At which strain along [110] under uniaxial stress does the volume per atom of InMo4Se8 (F-43m) come to 20.98 Å³, within 0.01 Å³? I used PBEsol calculations in VASP 6.6.1 to find out. Calculations are possible at -1.5, 0, +1.5 and +3 % only, and at no other setting.

A first calculation at +1.5 % gives 20.85 Å³. So far the value is too low. Since stretching a crystal usually gives it more volume, I moved to +3 %, which gives 20.99 Å³. With this result the search is finished, after two runs in total.